Searching crystals of space group I-4 for a wanted band gap

Which crystal should we pick? The candidates are 11 crystals of space group I-4. The goal is a band gap of 4.7 eV, within 0.1 eV. We compute the band gap of each candidate separately, with r2SCAN in the unnamed plane-wave code.

Earlier calculations give the volume per atom of each candidate. They are listed below.

| candidate | volume per atom (Å³) |
|---|---|
| ZnCu2GeS4 | 18.531 |
| Hg2GeSnAs4 | 26.942 |
| TiSnS4 | 27.036 |
| Ga2CuAgSe4 | 23.316 |
| ZrHfTi2O8 | 10.683 |
| Mg4ZrGeO8 | 12.938 |
| Si4SnC5 | 11.279 |
| BaSrZrTiO6 | 13.368 |
| ZrHfSiGeO8 | 10.101 |
| Li2CdSiS4 | 20.845 |
| ZnAg2SiSe4 | 24.124 |

For crystals of space group I-4, past results show a trend. When the volume per atom is larger, the band gap is mostly smaller. We let this guide the search.

First up: Hg2GeSnAs4. We get a band gap of 0.0 eV.

To bring the value up, the next candidate has a smaller volume per atom: ZrHfSiGeO8 (10.101 Å³). The result is 4.8 eV.

This crystal is the one we were looking for.